Search for a given minimum direct gap among crystals of space group Cm

The search looked for a minimum direct gap of 0.998 eV, within 0.200 eV, among 13 crystals of space group Cm. Each candidate was calculated in turn in VASP at the r2SCAN level. Structural relaxation had been done beforehand with PBEsol.

The candidates are listed below with their known mean atomic mass.

```
candidate	mean atomic mass (u)
BaSrTi2O6	41.7
Al5InAs2P4	43.6
HfSeS	96.5
Si9Ge	32.5
Ge3Sn2Te4Se	104.5
AlIn2N3	49.8
KLiMoO4	29.4
Sc3InO6	34.6
In7As3P4	82.3
Cd5PbSe3S3	91.9
Y2Al3BN6	29.5
Y3Sc2GaN6	42.5
YAl2InN4	39.2
```

Earlier results for crystals of space group Cm showed that those with a higher mean atomic mass mostly had a smaller minimum direct gap, and this guided the choice of candidates. The search began with In7As3P4, which gave 0.677 eV. The value lay below the target, so AlIn2N3, with a lower mean atomic mass (49.8 u), followed. It gave 0.950 eV. The crystal therefore met the requirement, and the search stopped here.